We searched for the pressure that gave Cs2Pb2I3Cl3 (P-4m2) a lattice parameter c of 11.50 Å, within 0.03 Å. The calculations used PBE+D3(BJ) in CP2K. Runs were possible only at 0, 1.5, 3 and 6 GPa.

The search began at 0 GPa, which gave 12.16 Å. We had a value that was too high. The physics was clear: pressure usually shortens the lattice parameters. So 3 GPa came next. Its result was 11.77 Å. We drew a straight line through the last two results. It hit the target near 5.1 GPa. We ran the closest setting, 6 GPa, and got 11.51 Å. The result was close enough to the target of 11.50 Å. The search ended after three runs.